Among 9 films that contain germanium, one with an electron affinity of 6.30 eV (tolerance 0.09 eV) is sought. Candidates are calculated one by one using PBE in GPAW.

Table of mean nearest-neighbour distances for all candidates, taken from earlier calculations:

```
candidate        crystal structure    film  mean nearest-neighbour distance (Å)
Sc2GeTe3Se(010)               Imm2   5.9 Å                                 2.72
Si3Ge4C(11-20)                P3m1   9.5 Å                                 2.24
Ge2SnTe3(010)                   Cm   8.6 Å                                 2.87
In2Ge2O7(110)                 C2/m  16.0 Å                                 1.85
GeO2(100)                   rutile   6.7 Å                                 1.87
MgGeN2(11-20)                 P3m1   6.5 Å                                 1.87
GeSnO4(100)                P-42_1m   7.0 Å                                 1.91
BeGeAsP(11-20)                 R3m   9.5 Å                                 2.24
ZnGeAs2(110)                 I-42d  10.2 Å                                 2.45
```

In earlier results for films that contain germanium, mean nearest-neighbour distances and electron affinities mostly moved in opposite directions: a larger mean nearest-neighbour distance, a smaller electron affinity. This trend guides the selection here.

Starting with Ge2SnTe3(010), the calculated electron affinity is 4.07 eV.

Too low. Moving to a smaller mean nearest-neighbour distance, GeSnO4(100) (1.91 Å) is calculated and yields 6.30 eV.

The value agrees with 6.30 eV within tolerance, which identifies this crystal as the one being searched for.